**Finding a chosen effective hole mass among crystals of space group P3m1 that contain arsenic**

Target: an effective hole mass of 0.18 mₑ, within 0.03 mₑ, for one of 9 crystals of space group P3m1 that contain arsenic. Calculations are done one at a time with r2SCAN in VASP 6.6.1. Structures used here were first relaxed at the PBEsol level.

Each candidate already has a calculated band gap. These are:

```
candidate   band gap (eV)
Al6As5P             1.738
AlGa2Sb2As          0.635
La2AsN              1.137
BaInAs              0.668
ScGaAsN             0.790
CaMg2BiAs           1.115
Al3Sb2As            0.834
Al3AsP2             1.671
Y2AsN               1.553
```

Guide for the choice: in earlier results for crystals of space group P3m1 that contain arsenic, band gap and effective hole mass mostly rise together. For La2AsN, taken first, the effective hole mass is 0.85 mₑ. Since the value is too high, a crystal with a smaller band gap is chosen next. This is AlGa2Sb2As, with 0.635 eV, and it gives 0.12 mₑ. Linear estimate: target at a band gap near 0.676 eV. Of the remaining candidates, BaInAs at 0.668 eV comes closest. Result: 0.25 mₑ. Nothing found. The rule and the results so far put the wanted band gap between 0.635 eV and 0.668 eV. No candidate left untried lies in that window. Nearest was AlGa2Sb2As, at 0.12 mₑ.